Using GPAW 26.7.0 with local orbitals and PBEsol, we sought the share of Sn replaced by Hf at which the band gap of SiGeSn2O8 (I-4) comes to 1.393 eV, with a tolerance of 0.100 eV. The calculations are limited to 0, 25, 50, 75 and 100 %.

At 75 %, the starting value is 3.008 eV. This exceeds the target, but a single run cannot show the direction. At 25 %, the second run yields 1.897 eV. From a straight line through the last two runs, the estimate is 2 %. The run at 0 %, nearest to it, gives 1.437 eV. That is within tolerance, so no further run is needed. The search took three runs.